The aim is to find the share of Ca replaced by Mg at which CaNiH3 (cubic perovskite) has a lattice parameter a of 3.55 Å, to within 0.01 Å. Each trial setting is calculated with MACE-MPA-0 using MACE. Runs are available at 0, 33.3, 66.7 and 100 % and at no other settings.

A first calculation at 33.3 % returns 3.48 Å.

That is below the target. To learn which way to go we need a second point, and at 66.7 % the result is 3.41 Å.

The last step went the wrong way, so the next run is at 0 %, on the other side. It gives 3.54 Å.

That meets the target: at 0 % the result is 3.54 Å, found after three runs.